Which of 15 crystals of space group Pmn2_1 has a formation energy of −1.4854 eV/atom, within 0.1000 eV/atom? The formation energy is calculated for one candidate at a time, with LDA in CP2K. The table below gives the known mean atomic mass of every candidate.

\begin{tabular}{lr}
\hline
candidate & mean atomic mass (u) \\
\hline
CoCuSb6 & 107 \\
TiNiSi2 & 41 \\
InAlSb2 & 96 \\
GaAlAs2 & 62 \\
Ca3MgOF6 & 25 \\
HgSiB2C & 52 \\
AlBN2 & 16 \\
ScInN2 & 47 \\
In2NCl & 70 \\
SnSiO4 & 35 \\
GaIn2Sb2As & 103 \\
Ga2SbAs & 84 \\
Cd2TeS & 96 \\
LaIn2BiO6 & 67 \\
Ga2AsP & 61 \\
\hline
\end{tabular}

Earlier results for crystals of space group Pmn2_1 suggest a rule. A higher mean atomic mass mostly comes with a higher formation energy. Candidates were chosen with this in mind.

The first calculation, for Cd2TeS, gives −0.4975 eV/atom. This exceeds the target. In2NCl is chosen next, since its mean atomic mass of 70 u is lower. The result is −0.3560 eV/atom. The result for In2NCl moved away from the target. This goes against the rule of thumb. The mean atomic mass is not all that counts. The search continues. Since the value is too high, we choose TiNiSi2, whose mean atomic mass is lower at 41 u. The result is −0.5895 eV/atom. The result is above the target. So the next candidate has a lower mean atomic mass: AlBN2, at 16 u. It gives −1.4219 eV/atom. The crystal meets the condition. The search took four runs.